# Finding the biaxial strain in the (010) plane at which WMo (Cmmm) reaches a target density

The density of WMo (Cmmm) is to be brought to 14.71 g/cm³, within 0.03 g/cm³, by choosing the biaxial strain in the (010) plane. The calculations use CP2K 2026.2 with PBE. Calculations can be done at -2, -1, 0, +1 and +2 % and at no other setting.

The search begins at 0 %, with a result of 14.61 g/cm³. It is known that stretching a crystal usually lowers its density. With the current value too low, the search continues at −2 %, which yields 14.95 g/cm³.

A straight line through the two latest results crosses the target near −0.6 %. The closest available setting is −1 %, and it yields 14.78 g/cm³. Both −1 % and 0 % miss 14.71 g/cm³, although the target lies between their results and no setting exists between them. The best available choice is −1 %, which gives 14.78 g/cm³. A linear estimate puts the crossing near −0.6 %.